# Dependence of the surface energy of Al (P6_3/mmc) on thickness of a film with (0001) faces

For Al (P6_3/mmc), the thickness of a film with (0001) faces is varied until the surface energy lies within 0.004 J/m² of 0.819 J/m². The surface energy at each setting is calculated with rSCAN in GPAW 26.7.0. Runs are available only at 4.6, 6.9, 11.6 and 16.2 Å.

A first calculation at 4.6 Å yields 0.812 J/m². A run at one limit of the range gave a value that is too low. The search can only move inward from there. Next comes 11.6 Å, with a result of 0.877 J/m². Since the runs at 4.6 Å and 11.6 Å bracket the target, 6.9 Å is tried next and gives 0.821 J/m². This meets the target of 0.819 J/m² within the allowed deviation. No further runs are needed.